Volume per atom of ZrHfAl4C5 (R3m) as a function of strain along [11-20] under uniaxial stress

Sought: the strain along [11-20] under uniaxial stress that gives ZrHfAl4C5 (R3m) a volume per atom of 11.971 Å³, within 0.008 Å³. All runs were made with PBE in VASP 6.6.1. No settings other than -0.75, 0, +0.75 and +1.5 % were considered in the calculations.

The value obtained in the first run, at 0 %, is 12.026 Å³. The next run used -0.75 %, which gave 11.976 Å³. This setting was chosen on the side indicated by physics, since stretching a crystal usually gives it more volume and the preceding value was too high. This value lies within the tolerance, so the search was concluded after two runs.